## A search of crystals that contain germanium for a prescribed effective electron mass

Among 11 crystals that contain germanium, one is sought whose effective electron mass equals 1.043 mₑ to within 0.030 mₑ. Candidates are calculated in turn with PBE+D3(BJ), using the unnamed plane-wave code.

Previous calculations have established the minimum direct gap of all candidates. The values are collected in the table that follows.

```json
[
  {"candidate": "Ga4GeS8 (C2/m)", "minimum direct gap (eV)": 0.7},
  {"candidate": "GeSiC2 (P-6m2)", "minimum direct gap (eV)": 1.5},
  {"candidate": "SiGeS4 (P-4m2)", "minimum direct gap (eV)": 1.7},
  {"candidate": "GePbF8 (C2/m)", "minimum direct gap (eV)": 2.3},
  {"candidate": "PbGeO3 (Cmcm)", "minimum direct gap (eV)": 1.9},
  {"candidate": "Ga4GeO8 (C2/m)", "minimum direct gap (eV)": 2.2},
  {"candidate": "GeSnF8 (C2/m)", "minimum direct gap (eV)": 3.7},
  {"candidate": "LiGeH3O3 (Pna2_1)", "minimum direct gap (eV)": 4.0},
  {"candidate": "MgGeO3 (P4mm)", "minimum direct gap (eV)": 2.4},
  {"candidate": "HfTi2GeO8 (Pmm2)", "minimum direct gap (eV)": 2.3},
  {"candidate": "SiGeN2 (P3m1)", "minimum direct gap (eV)": 1.5}
]
```

Within crystals that contain germanium, earlier calculations show that a larger effective electron mass mostly accompanies a larger minimum direct gap. Candidates are chosen with this in mind. For GeSiC2, the first candidate, the calculation yields 0.398 mₑ. Since the value is too low, GeSnF8 is calculated next, its minimum direct gap (3.7 eV) being larger. The result is 0.667 mₑ. The value lies below the target. The search therefore turns to LiGeH3O3, whose minimum direct gap of 4.0 eV is larger, and obtains 1.034 mₑ. This value agrees with the target of 1.043 mₑ within the tolerance, so this crystal is the one sought.